The objective is to find, among 12 crystals of four elements, a crystal whose effective hole mass is 2.687 mₑ within 0.100 mₑ. Each candidate is calculated separately with revPBE+D3(BJ) in CP2K 2026.2. Structural relaxation was carried out in advance with PBEsol, not with the method used for the values reported here. The candidates and their band gap, as obtained in earlier calculations, are listed in the table below.

```
candidate,structure,band gap (eV)
MgCd3Se2S2,Amm2,1.321
AlGa2In2P5,R3m,1.001
Al3GaInP5,Imm2,1.508
Al3Cu2AgO6,C2/m,1.648
Al4GaAs4P,R3m,1.363
Al3GaInAs5,Imm2,1.033
Si2As3PO14,P1,2.615
Ba3SrSi4N8,Cm,3.027
Sr2SeSO6,P-1,3.481
Al4GaInN6,P3m1,1.579
AlGaIn2S6,P-6m2,0.376
Sr2SeSO6,Pm,3.799
```

Among crystals of four elements, a larger band gap has in earlier results mostly gone with a larger effective hole mass. The choice of candidates is guided accordingly.

For Si2As3PO14, the first candidate, the calculated effective hole mass is 2.464 mₑ. Since the result falls short of the target, the next candidate should have a larger band gap. This is Ba3SrSi4N8 (3.027 eV), which gives 0.808 mₑ. The result for Ba3SrSi4N8 moved away from the target, contrary to the rule of thumb. This indicates that the band gap is not the sole factor. The search continues. With the result too low, a candidate with a larger band gap is selected, namely Sr2SeSO6 (Pm) at 3.799 eV. It yields 2.873 mₑ. Using a linear estimate from the last two results, the target corresponds to a band gap of about 3.729 eV. Sr2SeSO6 (P-1) is closest with 3.481 eV, and its calculation yields 2.684 mₑ. This is the crystal in question, and no further candidates are examined.